### Setting the biaxial strain in the (111) plane to hit a target volume per atom for Mn3Ge (Cu3Au type)

The volume per atom of Mn3Ge (Cu3Au type) should come to 13.40 Å³, within 0.03 Å³. I searched for the biaxial strain in the (111) plane that does this, using r2SCAN in VASP 6.6.1. The calculations can only be done at -0.8, 0, +0.8 and +1.6 %, so those are the values to pick from.

The first run, at +1.6 %, gave 13.90 Å³. The value is too high. From physics, stretching a crystal usually gives it more volume. So the next run uses +0.8 %. The result is 13.72 Å³. A straight line through the last two runs reaches the target at about -0.62 %. The nearest available setting is -0.8 %. It gave 13.38 Å³. This lies within the tolerance of the target. The search took three runs.